Looking through crystals that contain platinum for the right density of states near the Fermi level

This search goes through 14 crystals that contain platinum looking for a density of states near the Fermi level of 0.801 states/eV per atom, within 0.060 states/eV per atom. We run r2SCAN-L in VASP on one candidate at a time. We already have the mean nearest-neighbour distance for all candidates from earlier work, as follows.

```
candidate   structure  mean nearest-neighbour distance (Å)
NiPtSi2        Pmc2_1                               2.3273
V7Pt            Im-3m                               2.5974
FeNiPt2        P4/mmm                               2.6636
PtSi2            Pnnm                               2.3898
NbPt             Pmma                               2.8047
Cu3AgPt2         P3m1                               2.6259
TiPt             Pmma                               2.7527
Pt3Rh      Cu3Au type                               2.7851
Pt7Sn           Fm-3m                               2.8405
Ta3Pt           Pm-3n                               2.6688
Pt3Rh            Cmmm                               2.7854
CuPt3            Cmmm                               2.7447
Pt4SiGe        P4/mmm                               2.4966
Al3NiPtRu        P4mm                               2.5516
```

We lean on earlier results for crystals that contain platinum, in which a larger mean nearest-neighbour distance mostly goes together with a higher density of states near the Fermi level. Starting with CuPt3, we get a density of states near the Fermi level of 0.878 states/eV per atom. To bring the value down to the target, we chose a crystal with a smaller mean nearest-neighbour distance, namely Ta3Pt at 2.6688 Å. The result is 1.165 states/eV per atom. For Ta3Pt the result moved away from the target, which shows that the mean nearest-neighbour distance alone does not settle it. The search continues. To bring the value down to the target, we chose a crystal with a smaller mean nearest-neighbour distance, namely Al3NiPtRu at 2.5516 Å. The result is 0.295 states/eV per atom. From the last two points, a straight line suggests a mean nearest-neighbour distance of about 2.6198 Å. We picked Cu3AgPt2, the closest remaining candidate at 2.6259 Å, and got 0.373 states/eV per atom. Since we fell short, the next candidate is FeNiPt2, whose mean nearest-neighbour distance is larger at 2.6636 Å. It comes out at 0.788 states/eV per atom. So this is the crystal we were looking for, and the search ends after five runs.